I looked for the strain along [11-20] under uniaxial stress that gives AlBP2 (R3m) a uniaxial stress of −1.59 GPa, allowing 0.40 GPa either way. The calculations use PBEsol in GPAW. The available runs cover -2, -1, +1 and +2 % and nothing in between.

At +2 % the result is 3.30 GPa. At this point the value was too high, and it is known that more stretching needs more tensile stress. Following that, I tried +1 %, which gave 1.71 GPa. The linear estimate from the last two points is −1.1 %. I take −1 % as the nearest available setting. It gives −1.82 GPa. That is close enough, so no further runs were needed.